**Searching tungsten-doped crystals that contain oxygen for a given change in volume per atom**

Task: among 8 tungsten-doped crystals that contain oxygen, identify one whose change in volume per atom is -0.594 % to within 0.100 %. The change in volume per atom is obtained with PBE calculations in the unnamed plane-wave code, one crystal at a time. For reference, earlier calculations provide the distance to the site's neighbours of every candidate:

| candidate | crystal structure | defect | mean distance to neighbours (Å) |
|---|---|---|---|
| HfO2 | P2_1/c | W-doped, cell of 24 atoms | 2.12 |
| Mn5O8 | C2/m | W-doped, cell of 26 atoms | 1.90 |
| TaNbAl2O8 | Pnc2 | W-doped, cell of 48 atoms | 1.98 |
| VO2 | P4_2/mnm | W-doped, cell of 24 atoms | 1.93 |
| K2TaNbO6 | P4/mmm | W-doped, cell of 40 atoms | 1.96 |
| Ca2NbBiO6 | Amm2 | W-doped, cell of 40 atoms | 1.83 |
| TaNbO5 | Immm | W-doped, cell of 28 atoms | 1.91 |
| TaAlN2O | Cc | W-doped, cell of 30 atoms | 1.90 |

Earlier results for tungsten-doped crystals that contain oxygen show that those with a larger distance to the site's neighbours mostly have a smaller change in volume per atom. This guides the choice. The first candidate is W-doped TaAlN2O. Its change in volume per atom comes out at -0.231 %. The result is too high, so a crystal with a larger distance to the site's neighbours comes next: W-doped TaNbO5, with a distance to the site's neighbours of 1.91 Å. It gives -0.529 %. This is the crystal we were looking for, so the search ends here.